A longitudinal speed of sound of 3.5 km/s, within 0.1 km/s, is sought among 9 crystals that contain tantalum, calculating the candidates one by one with PET-MAD-S 1.6 in UPET.

For each candidate the volume per atom is known from earlier calculations and appears in the following table.

```
candidate   structure  volume per atom (Å³)
TaNb           P4/mmm                  18.2
Ta2Si2Ge3C       Cmm2                  16.6
ZrTaSi2Ge2         P2                  16.2
Zr3Ta5Si8          Pm                  15.9
Ta3MoC4          Pmmm                  10.9
TaSiC2          P-4m2                  12.2
TaWMoAs3         Amm2                  16.6
TaNbSi2        P4/mmm                  16.7
Ta3VC4          Pm-3m                  10.7
```

Among crystals that contain tantalum, a larger volume per atom has mostly come with a lower longitudinal speed of sound in earlier results, which guides the selection. For TaNbSi2, the first candidate, the longitudinal speed of sound comes out as 5.3 km/s. Since the result is too high, TaNb is taken next, with its larger volume per atom of 18.2 Å³. It gives 3.4 km/s. The result meets the target of 3.5 km/s within the tolerance, so this is the crystal sought.